Finding the thickness of a film with (0001) faces at which VSi2 (P6_222) reaches a target work function

The goal is a work function of 4.189 eV for VSi2 (P6_222), within 0.004 eV, by adjusting the thickness of a film with (0001) faces. The runs below were done with PBEsol in Quantum ESPRESSO. Of all the settings one might want, only 4.2, 6.3, 8.4 and 10.5 Å can actually be computed.

The first calculation is at 6.3 Å and yields 4.206 eV. The value is above the target. With only one point the direction is unknown, so I tried 4.2 Å next, which gives 4.415 eV.

The result got further from the target, so I switched direction and tried 8.4 Å, which gives 4.202 eV. Still short of the target, though moving the right way, so I continued to 10.5 Å, which gives 4.191 eV. This result is close enough to 4.189 eV, and the search ends after four runs.